The aim is to find, among 13 crystals that contain yttrium, one with a minimum direct gap of 4.473 eV (tolerance 0.100 eV). Each candidate is calculated in turn with PBEsol in VASP 6.6.1. Each candidate's formation energy, from earlier calculations:

```
candidate	structure	formation energy (eV/atom)
Y2TiSiO7	Cm	-3.38
Y2ZrHfO7	Cm	-3.56
LaYSc2O6	P3m1	-3.48
Y2VAlO7	Cm	-3.19
YScSi2O7	C2	-3.31
Y2Sc2Al3N7	Cm	-1.52
YNbO4	P-4m2	-3.08
Y2VGaO7	Cm	-2.94
YAl2GaN4	P3m1	-1.16
YSc2InN4	Pmmm	-1.41
Y3Ge6N11	P4bm	-0.66
Y2Ni2BiSb	R3m	-0.84
Y2PF3	Cmmm	-2.94
```

Earlier results show that, for crystals that contain yttrium, the minimum direct gap is mostly smaller when the formation energy is higher. This guides which candidate comes next.

We start with Y3Ge6N11, which gives 2.846 eV. Too low. Next is Y2Sc2Al3N7, with the lower formation energy of -1.52 eV/atom, giving 1.399 eV. The result for Y2Sc2Al3N7 moved away from the target, against the rule of thumb, so the formation energy is not all that counts. The search continues. Since the value is too low, we pick Y2ZrHfO7 with its lower formation energy (-3.56 eV/atom) and obtain 4.470 eV. This lies close enough to the target of 4.473 eV, which makes this crystal the answer.